For ZnTe (zinc blende), the goal is a volume per atom of 29.8 Å³ within 0.1 Å³, and PBE calculations in VASP 6.6.1 are used to find the biaxial strain in the (001) plane that achieves it. Runs were possible at -1.2, 0, +1.2 and +2.4 % and at no other settings, which limits the question to these points.

The first run, at 0 %, gives 29.5 Å³.

The value so far was too low. Because stretching a crystal usually gives it more volume, the next run used +2.4 %, which gave 30.1 Å³.

From the last two runs, a linear estimate puts the target at roughly +1.2 %. At +1.2 %, the closest setting available, the result is 29.8 Å³.

The value is therefore acceptable, and the search concludes after three runs in total.

Taken together, the runs form the sequence shown in the table below, from first to last.

| strain (%) | volume per atom (Å³) |
|---|---|
| 0 | 29.5 |
| 2.4 | 30.1 |
| 1.2 | 29.8 |